Target: an in-plane stress of -2.2 GPa for Li2AgHF2 (P-3m1), to within 0.4 GPa. Variable: biaxial strain in the (0001) plane. Calculations: PBEsol, VASP 6.6.1. Calculations are available only at -3, -1.5, +1.5 and +3 %.

The first run, at +3 %, gives 3.0 GPa.

The result is too high. The next setting, +1.5 %, was taken on the side indicated by the fact that more stretching needs more tensile stress. It gave 1.6 GPa.

The straight line through the previous two results meets the target at roughly -2.6 %, so the next run is at -3 %, the closest setting available. It gives -4.4 GPa.

By a linear estimate from the two latest runs, the target lies at about -1.3 %. The run is made at -1.5 %, the nearest possible setting, and gives -2.0 GPa.

This is within the tolerance of the target, and the search ends.

All runs described above are listed below in the order in which they were carried out.

```
strain (%),in-plane stress (GPa)
3,3.0
1.5,1.6
-3,-4.4
-1.5,-2.0
```